For SrS (rock salt), we vary the pressure and calculate the minimum direct gap with LDA in SIESTA until it meets 2.515 eV, within 0.020 eV. We can run calculations only at 0, 2, 4, 6 and 8 GPa.

We start at 0 GPa and obtain 2.698 eV. The first run uses a setting at the end of the available range and gives a value that is too high. Only settings on one side remain, so the next run uses 4 GPa, which gives 2.508 eV. With the result inside the tolerance around the target of 2.515 eV, the search finishes after two runs. Between the runs, exactly 2.515 eV corresponds to about 3.85 GPa by interpolation.